**Target band gap of AlN (wurtzite) and the strain along [11-20] under uniaxial stress that yields it**

This section determines the strain along [11-20] under uniaxial stress that gives AlN (wurtzite) a band gap of 5.562 eV, within 0.010 eV, from G0W0@PBE calculations in VASP. We relax all crystal structures with PBEsol before these calculations. The available settings are limited to 0, +1, +2 and +3 %.

At 0 %, the first calculation yields 5.800 eV. Because the first run already sits at the end of the available range and its result is too high, the search continues on the one remaining side with +2 %, which yields 5.643 eV. A straight line through the last two runs reaches the target at about +3.0 %. The nearest available setting is +3 %, which gives 5.562 eV. The search therefore ends after three runs, since the result falls within the tolerance.